### Searching crystals that contain sulfur for a target Fermi velocity

13 crystals that contain sulfur are candidates. Target Fermi velocity: 4.96 ×10⁵ m/s, within 0.10 ×10⁵ m/s. Each is calculated in turn with r2SCAN+rVV10 in VASP. Geometries come from an earlier relaxation with PBE+D3(BJ). Mean atomic mass, already known, for each candidate:

```
candidate,mean atomic mass (u)
Ni2TeS (R3m),69.26
SnSeS (R3m),76.58
TaS2 (R3m),81.69
InS (zinc blende),73.44
NbS2 (CdI2 type),52.34
VS2 (CdI2 type),38.35
NiPtS2 (R3m),79.47
InS (NiAs type),73.44
NbS2 (R3m),52.34
PdS2 (CdI2 type),56.85
TaS2 (R-3m),81.69
TiSeS (P3m1),52.97
TaS2 (CdI2 type),81.69
```

For crystals that contain sulfur, earlier results link a higher mean atomic mass mostly to a higher Fermi velocity, which guides the next choice. The first candidate, InS (NiAs type), gives 7.59 ×10⁵ m/s. To bring the result down, NbS2 (CdI2 type) was tried, having a lower mean atomic mass of 52.34 u. It gives 5.03 ×10⁵ m/s. This crystal meets the target of 4.96 ×10⁵ m/s within tolerance. Search ends.